At which biaxial strain in the (001) plane does the volume per atom of TaNb3O8 (Cmmm) reach 12.050 Å³, within 0.020 Å³? This is answered by calculations with PBE in SIESTA. The setting can take only the values -1, 0, +1 and +2 %, and each run uses one of these.

A first calculation at 0 % gives 12.019 Å³. The current value is too low, and stretching a crystal usually gives it more volume. Accordingly, +2 % is chosen next. It gives 12.220 Å³. Since the target falls between the values at 0 % and +2 %, the next run is at +1 %. It gives 12.102 Å³. The search ends without a match. Between the neighbouring settings 0 % and +1 % the result passes the target of 12.050 Å³, yet both results lie outside the tolerance. 0 % comes closest, at 12.019 Å³. Linear interpolation puts the target at about +0.4 %.